There are 13 candidates, all of them crystals that contain phosphorus. We want one with a density of 3.40 g/cm³, accurate to 0.07 g/cm³. The calculations use GFN1-xTB, run in tblite 0.8.0.

The mean atomic mass of each candidate is already known. It is listed below.

<table>
<tr><th>candidate</th><th>mean atomic mass (u)</th></tr>
<tr><td>Al5As2P2N (R3m)</td><td>36</td></tr>
<tr><td>Al3Ga2As2P3 (Imm2)</td><td>46</td></tr>
<tr><td>Al4As3P (Amm2)</td><td>45</td></tr>
<tr><td>In5As2P3 (I-4m2)</td><td>82</td></tr>
<tr><td>AlB3PN3 (P3m1)</td><td>17</td></tr>
<tr><td>Al3Ga3SbAs3P2 (Cm)</td><td>58</td></tr>
<tr><td>AlGa2SbP4 (Amm2)</td><td>52</td></tr>
<tr><td>In5As4P (Cm)</td><td>90</td></tr>
<tr><td>Al4As2PN (R3m)</td><td>38</td></tr>
<tr><td>Al3AsP2 (P-3m1)</td><td>36</td></tr>
<tr><td>Al2GaInAsP3 (Cm)</td><td>51</td></tr>
<tr><td>Ga4In3P7 (R3m)</td><td>60</td></tr>
<tr><td>Ga4SbAs2P (Pm)</td><td>73</td></tr>
</table>

Earlier results give us a guide for crystals that contain phosphorus. The mean atomic mass and the density mostly rise together in them. So a higher mean atomic mass points to a higher density.

1. Step 1: calculate In5As4P. The result is 5.41 g/cm³.
2. We are above the target. We therefore move to a lower mean atomic mass. The candidate Al5As2P2N has 36 u and gives 3.04 g/cm³.
3. From the last two points, a straight line predicts a mean atomic mass of roughly 44 u. The nearest remaining crystal is Al4As3P, with 45 u. It yields 3.51 g/cm³.
4. This is too high. So we choose a crystal with a lower mean atomic mass: Al4As2PN, with 38 u. It gives 3.26 g/cm³.

Step one is to fix the range. By the search rule and the results so far, the mean atomic mass of the wanted crystal lies between 38 u and 45 u. Step two is to compare the untried candidates with this range. No candidate falls within it. The closest result stays with Al4As3P, at 3.51 g/cm³.